At which volume per atom does Cu (bcc) reach a pressure of 23 GPa, within 2 GPa? We determine this by RPBE calculations with VASP 6.6.1. Each run must use one of the settings 10.951, 11.448, 11.947, 12.445, 13.441 and 13.938 Å³. Other settings are not available.

We start at 13.441 Å³ and obtain -7 GPa.
Known from physics: a smaller volume means a higher pressure. With the current value too low, the search moves to 12.445 Å³ and obtains 0 GPa.
The last change helped but did not go far enough. Going on to 11.947 Å³ gives 6 GPa.
From a linear estimate through the two most recent runs, the target should lie at about 10.54 Å³. The next run is at 10.951 Å³, the nearest available setting, and gives 22 GPa.
The target is reached within the tolerance after four runs, and the search is complete.